## Searching crystals that contain strontium for a target elastic constant C44

The goal is an elastic constant C44 of 31.6 GPa, within 2.0 GPa, among 10 crystals that contain strontium. Each candidate is calculated in turn, using MACE-MPA-0 in MACE. For each candidate, the formation energy from earlier calculations is as follows.

<table>
<tr><th>candidate</th><th>formation energy (eV/atom)</th></tr>
<tr><td>SrCd2SbP (P3m1)</td><td>-0.53</td></tr>
<tr><td>SrNb2SnO6 (P4/mmm)</td><td>-2.46</td></tr>
<tr><td>SrMgTe2 (R-3m)</td><td>-1.27</td></tr>
<tr><td>BaSrNb2O6 (Fm-3m)</td><td>-2.91</td></tr>
<tr><td>Cs3Sr (Cu3Au type)</td><td>0.14</td></tr>
<tr><td>Sr2AlO4 (I4/mmm)</td><td>-2.81</td></tr>
<tr><td>SrCdO2 (P4/mmm)</td><td>-1.98</td></tr>
<tr><td>Sr2ZrTiO6 (P4/mmm)</td><td>-3.31</td></tr>
<tr><td>Sr3HfTi2O9 (P-3m1)</td><td>-3.37</td></tr>
<tr><td>Sr3Zr2SnO9 (P4/mmm)</td><td>-3.01</td></tr>
</table>

Among crystals that contain strontium, a higher formation energy has mostly gone with a lower elastic constant C44 in earlier results, and the search uses this as a guide.

A first run on SrCd2SbP yields 21.2 GPa. Below target, so we choose a lower formation energy. SrMgTe2 (-1.27 eV/atom) gives 23.5 GPa. The value lies below the target. Next is SrCdO2, whose formation energy of -1.98 eV/atom is lower, and it gives 55.7 GPa. After three runs, no untried candidate has a formation energy between -1.98 eV/atom and -1.27 eV/atom, which is the range where the results and the search rule place the wanted crystal. Closest was SrMgTe2, with 23.5 GPa.